Among 12 crystals of space group P-3m1, is there one whose band gap comes to 0.8 eV, within 0.1 eV? The band gap of each candidate is worked out in turn, using r2SCAN in VASP. The structures used here come from an earlier relaxation with PBE+D3(BJ), a different method from the one used for the values.

The candidates and their known values of mean atomic mass are these:

```
candidate  mean atomic mass (u)
In4PbTe7                  130.0
ZrTiS4                     44.6
NbWS4                      67.5
HfVSe4                     90.9
MgAl2H8                     7.8
Sc2Zn2S5                   42.3
W2SeS3                     90.5
PtSeS                     102.0
Pd3P2S8                    49.1
Zr2Se3S                    75.2
CdBr2                      90.7
Sn2Se3S                    84.4
```

The choice is guided by what earlier results show for crystals of space group P-3m1: those with a higher mean atomic mass mostly have a smaller band gap.

First up is In4PbTe7: its band gap comes out at 0.0 eV. The last result is too low. Going to a lower mean atomic mass means PtSeS, with 102.0 u, and its result is 0.0 eV. Too low, so we turn to a lower mean atomic mass, choosing W2SeS3 (90.5 u), which gives 0.8 eV. This crystal is the one the search set out to find.